The target is a formation energy of -1.5348 eV/atom for HfTi2Nb3N6 (C2/m), with a tolerance of 0.0400 eV/atom. The share of N replaced by C is varied between runs, each calculated with PBEsol in the unnamed code. At settings other than 0, 16.7, 50, 83.3 and 100 %, no runs could be done.

A first run is made at 83.3 %. It gives -0.9518 eV/atom. The value lies above the target. To establish the direction of change, a further run is made at 50 %, which yields -1.2255 eV/atom. A linear estimate from the last two results places the target near 12 %. The run is made at 16.7 %, the closest available setting, and yields -1.4452 eV/atom. A straight line through the last two runs reaches the target at about 3 %. The nearest available setting is 0 %, which gives -1.5432 eV/atom. The result therefore agrees with the target of -1.5348 eV/atom within the tolerance, and no further run is needed.